Aim: find the pressure at which CrWCN (I-4m2) has a mean nearest-neighbour distance of 2.114 Å (tolerance 0.001 Å). Method: SevenNet-0, run in SevenNet 0.13.0. We are restricted to 0, 2, 4 and 6 GPa. Any other setting cannot be run.

Run 1, at 2 GPa, gives 2.123 Å. 6 GPa next, because the value is too high and pressure usually brings the atoms closer together. Result: 2.105 Å. Drawing a straight line through the last two points puts the target near 4.0 GPa. The closest setting on offer is 4 GPa. Result: 2.114 Å. Inside the tolerance, so search finished. Total: three runs.